The question is which biaxial strain in the (001) plane gives K2Na3Ag3Se4 (Cm) a density of 3.807 g/cm³, to within 0.009 g/cm³. I answered it with PBE calculations in VASP. Runs are only available at -2, -1, 0, +1 and +2 %.

First run at 0 %, result 3.756 g/cm³. So far the result is too low. Because stretching a crystal usually lowers its density, the setting moves to −2 %, which gives 3.854 g/cm³. A linear estimate from the last two runs points to about −1.0 %, so I ran the nearest setting, −1 %: 3.804 g/cm³. That meets the target of 3.807 g/cm³ within the tolerance, so no further runs are needed.